SIESTA calculations with PBEsol+D3(BJ) guide the search. The target is an effective electron mass of 0.788 mₑ for P3N5 (Imm2), within 0.020 mₑ. We vary the biaxial strain in the (001) plane. Only a fixed set of settings is available: -2.4, -1.2, 0, +1.2 and +2.4 %.

We begin with 0 %. This gives 0.845 mₑ.

Too high. To find the direction we need a second point. At −1.2 % the result is 0.936 mₑ.

The linear estimate from the last two runs is about +0.8 %. The nearest setting we can use is +1.2 %. The result is 0.786 mₑ.

We are within the tolerance now, and the search stops after three runs.